In this protocol the pressure is varied until the lattice parameter c of C11F7 (C2/m), calculated with r2SCAN+D3(BJ) in the unnamed code, matches 13.01 Å within 0.05 Å. Only the settings 0, 2, 4 and 8 GPa are admissible in the runs, which means that the search proceeds over these values alone.

The first run, at 4 GPa, gives 12.37 Å. As the current result is too low and pressure usually shortens the lattice parameters, the search continues on the side this indicates, with 0 GPa. That run gives 13.04 Å. That is close enough to the target, so the search stops at this point, having taken two runs.